## Setting biaxial strain in the (0001) plane to reach a chosen density in ScGe2SbTe5 (P3m1)

For ScGe2SbTe5 (P3m1), the question is which biaxial strain in the (0001) plane yields a density of 6.28 g/cm³, within 0.01 g/cm³. The answer is sought through LDA calculations performed with VASP. The runs were restricted to -2, -1, 0, +1 and +2 %, and no other settings can be evaluated.

At -1 %, the initial calculation yields 6.43 g/cm³. At this stage the result is too high. It is known that stretching a crystal usually lowers its density. The search therefore moves to 0 %, where the value is 6.36 g/cm³.

The straight line through the previous two results meets the target at about +1.1 %. Taking the nearest available setting, +1 %, the value obtained is 6.28 g/cm³. The target is thereby reached within the tolerance, which ends the search after a total of three runs.

The table below lists all runs described above, in the order in which they were carried out.

```
strain (%)  density (g/cm³)
-1                     6.43
0                      6.36
1                      6.28
```